# Screening of crystals of four elements by longitudinal speed of sound

A crystal with a longitudinal speed of sound of 5.934 km/s (tolerance 0.100 km/s) is sought among 13 crystals of four elements. Each candidate is calculated in turn, using PBEsol in GPAW 26.7.0.

Earlier calculations give the volume per atom of all candidates. They are collected in the following table.

| candidate | structure | volume per atom (Å³) |
|---|---|---|
| BaTaNO2 | P4/mmm | 13.7 |
| SrAlGeH | P3m1 | 18.8 |
| K2Mg2SbP | P4mm | 27.7 |
| KSnPBr2 | P-6m2 | 31.6 |
| Mg2ZnCdTe4 | P-4m2 | 32.0 |
| CaAlAsO | P6_3mc | 18.4 |
| Y6GaInC2 | Fm-3m | 22.6 |
| ZnCdHgS3 | P3m1 | 23.0 |
| NbAlPb2O6 | Fm-3m | 12.0 |
| Ca2ZrTiO6 | P4mm | 13.0 |
| SiGeSn2O8 | I-4 | 10.1 |
| MgZnHgTe3 | P3m1 | 31.8 |
| Li2Ga2TeSe3 | C2 | 24.7 |

Previous results show that, for crystals of four elements, the volumes per atom and longitudinal speeds of sound mostly move in opposite directions: a larger volume per atom goes with a lower longitudinal speed of sound. The choice was made accordingly.

SiGeSn2O8 is calculated first: 6.486 km/s.

To bring the value down, BaTaNO2 is calculated (volume per atom 13.7 Å³, larger): 6.559 km/s.

The result for BaTaNO2 moved away from the target, against the rule of thumb. The volume per atom is therefore not all that counts. The search is continued. To bring the value down, CaAlAsO is calculated (volume per atom 18.4 Å³, larger): 6.001 km/s.

This matches the target within the tolerance, and the search ends with this crystal.